Calculations with PBEsol, carried out in Quantum ESPRESSO 7.5, are used to find the biaxial strain in the (0001) plane at which Zn5Te3Se2 (R3m) has a band gap of 0.47 eV, to within 0.01 eV. At settings other than -3.6, -2.4, -1.2 and 0 %, no runs could be done.

At -1.2 %, the first calculation yields 0.52 eV.

The value lies above the target. To establish the direction of change, a further run is made at -2.4 %, which yields 0.48 eV. This lies within the tolerance, and the search ends after two runs.